Tuning the mean nearest-neighbour distance of Sb4Te3Se3 (C2/m) by pressure

To find the pressure at which the mean nearest-neighbour distance of Sb4Te3Se3 (C2/m) comes to 2.8361 Å within 0.0040 Å, we ran LDA calculations in CP2K. The possible settings were 0, 1.5, 3 and 6 GPa, and runs were restricted to these.

At 0 GPa, the first calculation gave 2.8665 Å. Because pressure usually brings the atoms closer together and the last result was too high, the next setting followed directly: 3 GPa. Its run gave 2.8468 Å. A straight line through the last two runs reached the target at about 4.6 GPa. The nearest available setting was 6 GPa, which gave 2.8283 Å. The search ended without a match. The target of 2.8361 Å lay between the results for 3 GPa and 6 GPa, which are adjacent settings, yet both missed the tolerance. 6 GPa came closest at 2.8283 Å. Linear interpolation put the target at about 4.7 GPa.